**The density of AlRu (CsCl type) and the strain along [110] under uniaxial stress needed to hit the target**

My goal was a density of 8.12 g/cm³ for AlRu (CsCl type), within 0.01 g/cm³, by adjusting the strain along [110] under uniaxial stress. I did the calculations in UPET at the PET-MAD-S 1.6 level. I can't choose the setting freely. The runs can be done at -2.4, -1.2, 0, +1.2 and +2.4 % and at no other values.

My first run, at 0 %, gave 8.03 g/cm³. The last result was too low, and since stretching a crystal usually lowers its density, -2.4 % was the sensible next setting. That run gave 8.12 g/cm³. This meets the target of 8.12 g/cm³ within the tolerance, and I ended the search after two runs.